# Screening films that contain arsenic by electron affinity

The target was an electron affinity of 4.267 eV, within 0.050 eV, among 9 films that contain arsenic. Calculations used LDA in GPAW 26.7.0, one candidate at a time. The geometries came from an earlier relaxation with PBE.

For reference, the candidates' band gaps from earlier calculations were as follows.

```
candidate         crystal structure                    film  band gap (eV)
GaInAsP(11-20)                 P3m1                   4.1 Å            1.8
AlGa2As2P(010)                 Imm2                   6.0 Å            0.4
AlGaBiAs(11-20)                 R3m                   8.6 Å            0.6
Al4GaAsP4(010)                   Cm                   5.9 Å            0.4
Ga4SbAsP2(11-20)                  –  8 Å, As at the surface            1.2
CuAgAs2S2(100)               Pmn2_1                   3.9 Å            0.3
Ga4As3P(010)                     Cm                  10.1 Å            0.9
GaIn2AsP2(100)                 Imm2                   4.2 Å            1.8
Al2SbAs(100)                  P-4m2                  19.1 Å            0.6
```

Earlier results for films that contain arsenic showed that those with a larger band gap mostly had a smaller electron affinity. This trend guided the choice of candidates. The first candidate was GaIn2AsP2(100), with a calculated electron affinity of 3.703 eV. The result lay below the target. The next candidate, Ga4SbAsP2(11-20), had a smaller band gap (1.2 eV) and gave 4.203 eV. Too low. A smaller band gap was sought, and Ga4As3P(010), at 0.9 eV, gave 4.290 eV. With this result inside the tolerance, the crystal was identified and no further candidates were examined. The search used three runs.